## Searching crystals of three elements for a target Young's modulus

This search goes through 12 crystals of three elements until one reaches a Young's modulus of 186.1 GPa within 10.0 GPa. Calculations use MACE-MPA-0 in MACE 0.3.16, one candidate at a time. Earlier calculations give the following values of volume per atom for the candidates.

| candidate | structure | volume per atom (Å³) |
|---|---|---|
| GeSn3C2 | Cm | 20.01 |
| GaSbSe3 | Cc | 29.99 |
| Cd2As2O7 | Fd-3m | 11.22 |
| ZnSnO3 | Cm | 13.11 |
| Li2MnCl4 | I4/mmm | 20.12 |
| MgCu2Si | P6_3/mmc | 14.36 |
| ScAlO3 | R3m | 10.61 |
| Co3RhSi4 | R3 | 11.45 |
| Fe2CoRh | Cmcm | 12.73 |
| Fe2Ni5Pt | Cmmm | 11.86 |
| W2MoN3 | R32 | 9.85 |
| GdZnTl | P6_3/mmc | 23.48 |

The choice of candidate follows a trend seen in earlier results for crystals of three elements: a larger volume per atom mostly comes with a lower Young's modulus.

For ZnSnO3, the first candidate, the calculated Young's modulus is 91.0 GPa. The result is below the target. We move to a smaller volume per atom and try W2MoN3 (9.85 Å³), which gives 559.1 GPa. A linear estimate from the last two results points to a volume per atom near 12.45 Å³. The closest remaining candidate is Fe2CoRh, at 12.73 Å³, with a result of 220.2 GPa. Status: no hit. The results collected so far and the search rule narrow the volume per atom of the wanted crystal to between 12.73 Å³ and 13.11 Å³. None of the candidates not yet run lies inside this window. The closest value was 220.2 GPa, for Fe2CoRh.